This search uses r2SCAN in VASP to find out at which biaxial strain in the (100) plane the volume per atom of HfPt2TeSe3S2 (Cm) comes to 23.32 Å³, within 0.04 Å³. Runs can be done only at -2.4, -1.6, -0.8 and 0 %, and at no other settings.

Run one is at -1.6 % and comes out at 23.61 Å³.

The value so far is too high. Since stretching a crystal usually gives it more volume, the next run uses -2.4 %, which gives 23.32 Å³.

This result is within tolerance, and the search is done.